**Search over thickness of a film with (110) faces for a target electron affinity in MgCdSe2 (I-42d)**

At which thickness of a film with (110) faces does MgCdSe2 (I-42d) attain an electron affinity of 4.180 eV, within 0.030 eV? The question was addressed by a series of PBEsol calculations in VASP. The runs are restricted to the settings 4.2, 8.5, 12.7 and 17 Å.

At 8.5 Å, the first calculation yielded 4.031 eV.

The value falls short of the target, and with a single point the direction of change is unknown. A second calculation at 4.2 Å gave 3.656 eV.

Since the result departed further from the target, the search was continued on the other side at 12.7 Å, where 4.171 eV was obtained.

The target of 4.180 eV is thereby met within the tolerance, and the search was stopped.